Identifying a crystal with a prescribed mean nearest-neighbour distance among crystals of space group R-3m

To find a crystal among 12 crystals of space group R-3m whose mean nearest-neighbour distance equals 2.4717 Å within 0.0400 Å, we calculated the mean nearest-neighbour distance candidate by candidate using revTPSS in VASP.

Each candidate's mean atomic mass was known beforehand and is given in the table below.

```
candidate,mean atomic mass (u)
KLuS2,69.55
AlSb,74.37
Ca3P2O8,23.86
CoRh,80.92
K4CdP2,47.25
NiCu,61.12
NaBiS2,74.02
GeSn,95.67
PtIr,193.65
NiO,37.35
YInN2,57.94
HfSi5N8,30.78
```

Among crystals of space group R-3m, earlier results indicate that a higher mean atomic mass is mostly accompanied by a larger mean nearest-neighbour distance. This relation was used to select the next candidate.

The first candidate, Ca3P2O8, gives a mean nearest-neighbour distance of 1.7267 Å. The value falls short of the target, and we therefore selected GeSn, whose mean atomic mass of 95.67 u is higher. Its calculation gives 2.6277 Å. Going by a linear estimate through the last two results, the target lies at a mean atomic mass near 83.24 u. Among the remaining crystals, CoRh is closest with 80.92 u, and it gives 2.5647 Å. A straight line through the last two results puts the target at a mean atomic mass of about 59.15 u. Of those left, YInN2 comes nearest (57.94 u), and it gives 2.3893 Å. A straight line through the last two results puts the target at a mean atomic mass of about 68.74 u. Of the candidates left, KLuS2 comes nearest, with 69.55 u. It gives 2.7539 Å. A straight line through the last two results puts the target at a mean atomic mass of about 60.56 u. Of those left, NiCu comes nearest (61.12 u), and it gives 2.4654 Å. This candidate is accordingly the crystal in question, which brought the search to an end.